Picking a candidate from crystals that contain gallium by volume per atom

Which of these 16 crystals that contain gallium has a volume per atom of 22.0 Å³, to within 0.7 Å³? We find out by calculating candidates one after another with vdW-DF-cx in SIESTA 5.4.2. The mean atomic mass of each candidate is already known and is listed below.

| candidate | structure | mean atomic mass (u) |
|---|---|---|
| Ga3Au | Pm-3n | 102 |
| ScGa2N3 | P3m1 | 38 |
| GaCuBr4 | C2/m | 75 |
| Ga4Sb3P | Amm2 | 84 |
| GaAlN2 | P3m1 | 31 |
| GaCuS2 | R-3m | 49 |
| GaIn3S6 | R3 | 61 |
| Ga3InSb3P | Pm | 90 |
| Ga2In2Sb3P | Amm2 | 96 |
| GaInO3 | C2/m | 47 |
| Hf3GaN2 | Immm | 106 |
| AlGa2Sb3 | I-4m2 | 89 |
| GaAlSb2 | Cm | 85 |
| Sc3GaN4 | P-6m2 | 33 |
| GaInAs2 | R3m | 84 |
| GaGe | zinc blende | 71 |

Within crystals that contain gallium, the volume per atom is mostly larger when the mean atomic mass is higher, based on earlier results. We lean on that here.

Starting with GaAlN2, we get a volume per atom of 11.1 Å³. That is too low, so we move to a crystal with a higher mean atomic mass: GaGe, at 71 u. It gives 24.0 Å³. The straight line through the two most recent results hits the target at about 65 u in mean atomic mass. Nearest remaining is GaIn3S6, at 61 u, giving 21.6 Å³. That matches the target of 22.0 Å³, and the search ends with this crystal.